### MgCo6Ge6 (P6/mmm): finding the share of Ge replaced by Si that gives a chosen density of states near the Fermi level

We want to find the share of Ge replaced by Si at which MgCo6Ge6 (P6/mmm) has a density of states near the Fermi level of 0.475 states/eV per atom, allowing a tolerance of 0.005 states/eV per atom. The calculations use PBEsol in VASP. Only the settings 0, 33.3, 66.7, 83.3 and 100 % were available for the runs.

We begin at 66.7 %, which yields 0.499 states/eV per atom.

That result is too high. To see which direction lowers it, a second run is made at 100 %, giving 0.473 states/eV per atom.

This lies within the tolerance, which completes the search.